Which of 11 silicon-doped crystals has a maximum gap near the Fermi level of 1.457 eV, within 0.100 eV? The maximum gap near the Fermi level is calculated for one candidate at a time with r2SCAN in VASP 6.6.1.

The following values of distance to the site's neighbours come from earlier calculations on the candidates.

```
candidate,crystal structure,defect,mean distance to neighbours (Å)
CdGeO3,R-3c,"Si-doped, cell of 40 atoms",1.83
In4SbAsP2,P-42m,"Si-doped, cell of 32 atoms",2.55
BeS,zinc blende,"Si-doped, cell of 54 atoms",2.25
AlInAs2,Cm,"Si-doped, cell of 24 atoms",2.40
AlN,zinc blende,"Si-doped, cell of 32 atoms",2.25
GaAlAs2,R3m,"Si-doped, cell of 28 atoms",2.40
C,diamond,"Si-doped, cell of 32 atoms",1.74
GaAlN2,P3m1,"Si-doped, cell of 36 atoms",1.77
B2SbAs,R3m,"Si-doped, cell of 32 atoms",2.39
Li2GeO3,Cmc2_1,"Si-doped, cell of 36 atoms",1.65
ZnS,zinc blende,"Si-doped, cell of 32 atoms",2.40
```

For silicon-doped crystals, earlier results suggest that the maximum gap near the Fermi level is mostly smaller where the distance to the site's neighbours is larger. The choice of candidates follows this trend. First, Si-doped In4SbAsP2 is calculated. Its maximum gap near the Fermi level is 0.278 eV. Too low, so Si-doped BeS is tried next, with a smaller distance to the site's neighbours of 2.25 Å. Its result is 1.466 eV. That matches the target of 1.457 eV, and the search stops with this crystal.